### A target elastic constant C12 among crystals that contain beryllium

Among 10 crystals that contain beryllium, we search for one with an elastic constant C12 of 39.05 GPa within 2.00 GPa, calculating each candidate separately with PBEsol in VASP 6.6.1. Earlier calculations give the following values of volume per atom for the candidates.

| candidate | structure | volume per atom (Å³) |
|---|---|---|
| BeS | zinc blende | 14.17 |
| Zn2BeSe3 | I-4m2 | 20.51 |
| K4BeSb2 | R-3m | 39.49 |
| BeO | P4_2/mnm | 7.16 |
| BeCd5Te4Se2 | P3m1 | 30.13 |
| ZnBeGeSnP4 | I-4 | 19.70 |
| LaYBe3As4 | P-6m2 | 22.40 |
| TiBeSi | P6_3/mmc | 12.38 |
| ZnBeS2 | I-42d | 16.50 |
| ZnBeS2 | P3m1 | 16.69 |

The next candidate was chosen using a trend from earlier results for crystals that contain beryllium: a larger volume per atom mostly goes with a lower elastic constant C12.

For the first candidate, ZnBeGeSnP4, the result is 56.54 GPa. Because this is too high, we move to a larger volume per atom and calculate LaYBe3As4, whose volume per atom is 22.40 Å³. This gives 55.02 GPa. Since the value is too high, the next candidate is BeCd5Te4Se2, with a larger volume per atom of 30.13 Å³. Its result is 36.27 GPa. From the results so far and the rule that guided the search, the wanted crystal should have a volume per atom between 22.40 Å³ and 30.13 Å³. None of the untried candidates lies in this range. The closest result was that of BeCd5Te4Se2, with 36.27 GPa.